**Worked solution: a target volume per atom among crystals of space group P6_3/mmc**

Problem: which of 12 crystals of space group P6_3/mmc has a volume per atom of 30.825 Å³, within 0.700 Å³? I calculate the volume per atom with r2SCAN+D3(BJ) in VASP 6.6.1, one candidate at a time. Known in advance is the mean atomic mass of each candidate, as follows.

\begin{tabular}{lr}
\hline
candidate & mean atomic mass (u) \\
\hline
W2N3 & 81.9 \\
AsTe & 101.3 \\
Sn & 118.7 \\
TiSe2 & 68.6 \\
TiTe2 & 101.0 \\
CsBr & 106.4 \\
MoSe2 & 84.6 \\
HfTe2 & 144.6 \\
TiS2 & 37.3 \\
HBr & 40.5 \\
TaSe2 & 113.0 \\
RuSe2 & 86.3 \\
\hline
\end{tabular}

In earlier results for crystals of space group P6_3/mmc, the volume per atom is mostly larger when the mean atomic mass is higher. This tells me which candidate to try.

1. For TaSe2, my first candidate, I obtain 22.284 Å³.
2. Since that falls short, I pick HfTe2, with the higher mean atomic mass of 144.6 u. Its result is 30.930 Å³.

The result is within the tolerance, so this is the crystal I wanted.